Which of these 9 crystals with the rock-salt structure has a volume per atom of 23.24 Å³, within 0.70 Å³? We calculate the volume per atom with AM05 in Quantum ESPRESSO, one candidate at a time.

The mean atomic mass of all candidates is known beforehand and is given in the table.

| candidate | mean atomic mass (u) |
|---|---|
| PbS | 119.63 |
| ScSb | 83.36 |
| PbSe | 143.09 |
| PbTe | 167.40 |
| ZrN | 52.62 |
| GaN | 41.87 |
| CaS | 36.07 |
| CdTe | 120.00 |
| AgBr | 93.89 |

We can use what is known about crystals with the rock-salt structure. In earlier results, those with a higher mean atomic mass mostly had a larger volume per atom, and we choose the next candidate accordingly.

1. We begin with PbS, which gives 26.00 Å³.
2. Since we are above the target, we move to a lower mean atomic mass. The candidate is AgBr (93.89 u), and it gives 23.28 Å³.

This result agrees with 23.24 Å³ within the tolerance, and the search ends with this crystal after two runs.